Among 15 crystals of space group C2/m, one with an effective hole mass of 2.05 mₑ, within 0.07 mₑ, is to be found. Candidates are calculated one by one with PBEsol in SIESTA. A relaxation with PBE preceded these calculations and provided the crystal structures. For each candidate, the band gap is available from earlier calculations, as listed here.

| candidate | band gap (eV) |
|---|---|
| Mg8ZnCdO10 | 2.59 |
| LaY5Nb2O14 | 2.85 |
| ZrPt2SnS8 | 0.42 |
| Sc2AlInN4 | 1.52 |
| Zn2P2O7 | 3.71 |
| Al2Ga2SiO8 | 3.05 |
| Al5InN6 | 3.20 |
| V2Zn2O7 | 2.31 |
| YAl3N4 | 1.68 |
| ScAlO3 | 3.94 |
| Ba2YCu5S6 | 0.86 |
| AlGa2In3N6 | 0.59 |
| YAl5N6 | 1.67 |
| Sc2AlN3 | 0.41 |
| Al2GaIn3N6 | 0.99 |

For crystals of space group C2/m, earlier results suggest that the effective hole mass tends to be larger when the band gap is larger. We let this guide the search.

A calculation for Al2GaIn3N6 comes first and yields 0.57 mₑ.

This is too low, so we turn to a crystal with a larger band gap: Al2Ga2SiO8, with 3.05 eV. It gives 3.42 mₑ.

The linear estimate from the last two results is a band gap of about 2.06 eV. We take V2Zn2O7, whose band gap of 2.31 eV is nearest, and obtain 1.82 mₑ.

A straight line through the last two results puts the target at a band gap of about 2.42 eV. Of the remaining crystals, Mg8ZnCdO10 comes nearest (2.59 eV), and it gives 2.07 mₑ.

Since this crystal meets the target, the search is finished after four runs.